A target transverse speed of sound among crystals with the antifluorite structure

Which of 8 crystals with the antifluorite structure has a transverse speed of sound of 1.41 km/s, within 0.09 km/s? To answer this, optB86b-vdW calculations are run in VASP 6.6.1 on one candidate after another.

The following table gives the mean atomic mass of each candidate, which is known beforehand.

```json
[
  {"candidate": "Ga2Au", "mean atomic mass (u)": 112.1},
  {"candidate": "Al2Cu", "mean atomic mass (u)": 39.2},
  {"candidate": "Al2Ni", "mean atomic mass (u)": 37.6},
  {"candidate": "Ga2Pt", "mean atomic mass (u)": 111.5},
  {"candidate": "Co2P", "mean atomic mass (u)": 49.6},
  {"candidate": "Rh2As", "mean atomic mass (u)": 93.6},
  {"candidate": "Al2Ru", "mean atomic mass (u)": 51.7},
  {"candidate": "Rh2Sb", "mean atomic mass (u)": 109.2}
]
```

Among crystals with the antifluorite structure, earlier results show that those with a higher mean atomic mass mostly have a lower transverse speed of sound. This trend guided the choice of candidates.

1. For Co2P, the first candidate, the transverse speed of sound is 3.95 km/s.
2. Since the result lies above the target, the next candidate should have a higher mean atomic mass. This is Ga2Au, with 112.1 u, and its calculation gives 1.28 km/s.
3. A straight line through the last two results puts the target at a mean atomic mass of about 109.1 u. Of the remaining candidates, Rh2Sb comes nearest, with 109.2 u, and it gives 2.29 km/s.
4. The value exceeds the target, and the search therefore moves to a higher mean atomic mass. For Ga2Pt, with a mean atomic mass of 111.5 u, the result is 1.39 km/s.

This value meets the target within the tolerance, so this crystal is the one being looked for.